The search covers 14 crystals of space group I-4m2, with the goal of an effective electron mass of 2.0 mₑ to within 0.1 mₑ. Candidates are calculated one by one with LAK as implemented in VASP. From earlier calculations, the band gap is known for every candidate. The values are shown below.

```
candidate	band gap (eV)
Si5Sn	0.79
ScNbSi2O8	3.30
ThHfSi2O8	5.25
Al2In3P5	2.05
Ga2In3P5	1.61
HfSi2GeO8	2.26
ZrHf2SiO8	4.75
In5As4P	0.44
Hf2TiSiO8	4.18
Ga5As4P	1.27
In3As2P	0.57
HfTiS4	0.34
Al5Sb3As2	1.37
HfSi2SnO8	3.86
```

Among crystals of space group I-4m2, a larger band gap has mostly gone with a larger effective electron mass in earlier results, and the search makes use of this.

1. For the first candidate, HfTiS4, the calculated effective electron mass is 0.3 mₑ.
2. The result lies below the target, so the search turns to Hf2TiSiO8, whose band gap of 4.18 eV is larger. Its calculated value is 1.8 mₑ.
3. Drawing a straight line through the two most recent results points to a band gap near 4.69 eV. Among the crystals left, ZrHf2SiO8, at 4.75 eV, is nearest, and its result is 0.6 mₑ.
4. The calculation for ZrHf2SiO8 does not follow the expected trend and takes the result further from the target. This indicates that more than the band gap is involved, and the search carries on. Since the result is below the target, a crystal with a larger band gap is chosen next. This is ThHfSi2O8, whose band gap is 5.25 eV, and its result is 1.9 mₑ.

Since this result is within the tolerance of the target value, the search among the candidates is complete.